The strain along [001] under uniaxial stress is sought at which the transverse strain of GaInN2 (Cm) comes to 0.146 %, within 0.030 %. The transverse strain is calculated with SevenNet-l3i5 in SevenNet. Only the settings -1, -0.5, +0.5 and +1 % are available for calculation.

At +0.5 %, the first run gives −0.159 %. The value so far is too low. Since a crystal that is stretched in one direction usually shrinks across it, the next setting is −1 %, on the side this indicates. It gives 0.322 %. The last two runs, joined by a straight line, put the target near −0.45 %. Run at −0.5 %, the closest available: 0.161 %. The target is 0.146 %, and this result is within the tolerance. Total: three runs.